We look for the pressure at which Si8Ge3C5 (Pm) has a density of 4.03 g/cm³. A deviation of up to 0.02 g/cm³ is accepted. Each run is an r2SCAN calculation with VASP. Runs are only possible at 0, 5, 10 and 20 GPa.

The first run, at 10 GPa, gives 4.14 g/cm³. The search stands at a value that is too high. It is known that pressure raises the density. Following that, the next setting is 5 GPa. It gives 4.02 g/cm³.

At 5 GPa, the result of 4.02 g/cm³ is close enough to 4.03 g/cm³. We stop here after two runs. Interpolated between the runs, the setting for exactly 4.03 g/cm³ is about 5.42 GPa.